We ask which of 13 crystals of three elements has a density of 3.80 g/cm³, within 0.30 g/cm³, and calculate the density one candidate at a time with PET-OMat-S in UPET.

The following table lists the mean atomic mass, known beforehand for every candidate.

```
candidate  structure  mean atomic mass (u)
Sc3GaN4       P4/mmm                  32.6
In6SbAs5        P3m1                  98.8
MgSc2N      P6_3/mmc                  32.1
TaAlCu2       P4/mmm                  83.8
Mn3WO6           R-3                  44.5
SrCaN           P2/c                  47.2
Mg2GeSe4         I-4                  62.4
HfTaB4          Immm                  67.1
Co3Ge2Se2       R-3m                  68.6
Cs2SnI6        Fm-3m                 127.3
Ca3Mn2O8        R-3m                  27.5
La5Pb3C     P6_3/mcm                 147.6
TiGeO4         P-4m2                  30.7
```

Among crystals of three elements, a higher mean atomic mass mostly goes with a higher density, according to earlier results. The search uses this to pick the next candidate.

Co3Ge2Se2 comes first and gives 7.55 g/cm³. Too high. The next candidate, Ca3Mn2O8, has a lower mean atomic mass (27.5 u) and yields 3.56 g/cm³. It is the crystal the search is after, so no further candidate is checked.